### Screening crystals that contain gallium for a target effective electron mass

Which of 11 crystals that contain gallium has an effective electron mass of 0.48 mₑ, within 0.02 mₑ? The effective electron mass is calculated for one candidate at a time with PBEsol in Quantum ESPRESSO 7.5.

Listed below is the minimum direct gap for each candidate, as found in earlier calculations.

| candidate | structure | minimum direct gap (eV) |
|---|---|---|
| YScGa4N6 | Cm | 2.739 |
| AlGa5As6 | P31m | 0.573 |
| ScGaCu2O4 | C2/m | 1.389 |
| Ga4As3P | Cm | 0.695 |
| YGa5N6 | Cm | 1.792 |
| YSc2GaN4 | P2/m | 0.414 |
| Ga3AsP2 | P3m1 | 1.180 |
| Al4GaInP6 | P3m1 | 1.415 |
| Al6GaInN8 | Pm | 2.430 |
| ScGa2InN4 | P2/m | 0.950 |
| YAl4Ga3N8 | Cm | 2.635 |

In earlier results for crystals that contain gallium, those with a larger minimum direct gap were mostly the ones with a larger effective electron mass. This is used to pick the next candidate.

Starting with Al6GaInN8, the calculation gives 0.27 mₑ. With the value below the target, YScGa4N6 is tried next for its larger minimum direct gap of 2.739 eV. The result is 0.47 mₑ. YScGa4N6 meets the target with 0.47 mₑ, after two runs.